Finding the pressure that gives MgAg (CsCl type) a chosen density

Runs with vdW-DF-C09 in SIESTA are used to find the pressure that brings the density of MgAg (CsCl type) to 6.74 g/cm³, within 0.03 g/cm³. Calculations are available only at 0, 2, 4, 6 and 8 GPa.

The first result, at 0 GPa, is 6.16 g/cm³. So far the result is too low, and pressure raises the density. The search therefore continues with 4 GPa, giving 6.47 g/cm³. A straight line through the last two runs reaches the target at about 7.5 GPa. The nearest available setting, 8 GPa, gives 6.73 g/cm³. This is within the tolerance, so the search ends after three runs.

The table below lists all runs in the order in which they were made.

| pressure (GPa) | density (g/cm³) |
|---|---|
| 0 | 6.16 |
| 4 | 6.47 |
| 8 | 6.73 |